Let's find which pressure brings the density of CuBSe2 (I-42d) to 5.986 g/cm³, within 0.030 g/cm³. The calculations use PBEsol in VASP 6.6.1. The set of possible runs is limited to 0, 3, 6 and 12 GPa.

We start at 0 GPa and get 5.807 g/cm³. The current value is too low. It is known that pressure raises the density. Following that, the next setting is 3 GPa, with a result of 5.971 g/cm³. That is within the tolerance, so the search ends here, after two runs.